The question addressed here is which of 9 crystals that contain gallium has a band gap of 1.3 eV, within 0.2 eV. The band gap is calculated for one candidate at a time with HSE06 in VASP. The crystal structures used in these calculations had previously been relaxed with PBE.

The table below gives the mean atomic mass, known in advance, for every candidate.

| candidate | structure | mean atomic mass (u) |
|---|---|---|
| Ga5SbAsPN2 | Cm | 60.4 |
| ScGa3B4O12 | R32 | 24.5 |
| Mn3GaN | Pm-3m | 49.7 |
| AlGa2Sb2As | P3m1 | 80.8 |
| GaCuPCl | R3m | 49.9 |
| ScAlGa6In4N12 | Cm | 46.6 |
| GaAlN2 | P-4m2 | 31.2 |
| Cs2Ga2Cl3F3 | R3m | 56.9 |
| LaYGa2O6 | R32 | 46.3 |

The choice of candidates rests on earlier findings for crystals that contain gallium, according to which their mean atomic masses and band gaps mostly vary in opposite directions. For Mn3GaN, the first candidate, the band gap is found to be 0.0 eV. The value lies below the target. The next candidate is therefore LaYGa2O6, with a lower mean atomic mass of 46.3 u, and its calculation yields 5.2 eV. This result is too high, so a crystal with a higher mean atomic mass is taken next: ScAlGa6In4N12, whose mean atomic mass is 46.6 u. It gives 1.7 eV. The search ended without a match. The results obtained and the rule that guided the search indicate that the sought crystal would have a mean atomic mass between 46.6 u and 49.7 u, yet none of the remaining candidates falls within that range. The closest result was that of ScAlGa6In4N12, at 1.7 eV.